Target: a density of 6.590 g/cm³, within 0.400 g/cm³, among 8 crystals of two elements. Each candidate is calculated in turn with PET-MAD-S 1.6 in UPET 0.3.1.

Known values of the mean atomic mass for the candidates:

| candidate | mean atomic mass (u) |
|---|---|
| Ta3W (Cmmm) | 181.7 |
| SiO2 (P3_121) | 20.0 |
| MoSn (P2_13) | 107.3 |
| MoN (I4/mmm) | 55.0 |
| SrTl (CsCl type) | 146.0 |
| AgAu2 (P-3m1) | 167.3 |
| CdPb (WC type) | 159.8 |
| ZnPt (NiAs type) | 130.2 |

Among crystals of two elements, a higher mean atomic mass has mostly gone with a higher density in earlier results. The search uses this as a guide. AgAu2 comes first and gives 15.722 g/cm³. To lower the result, MoN is chosen for its lower mean atomic mass of 55.0 u. It gives 7.868 g/cm³. A straight line through the last two points meets the target at a mean atomic mass of about 36.7 u, so SiO2 (20.0 u) is next. It gives 2.630 g/cm³. Search outcome: none found. The rule guiding the search, together with the values obtained so far, points to a mean atomic mass from 20.0 u to 55.0 u. None of the remaining candidates lies in this interval. The nearest value, 7.868 g/cm³, was obtained for MoN.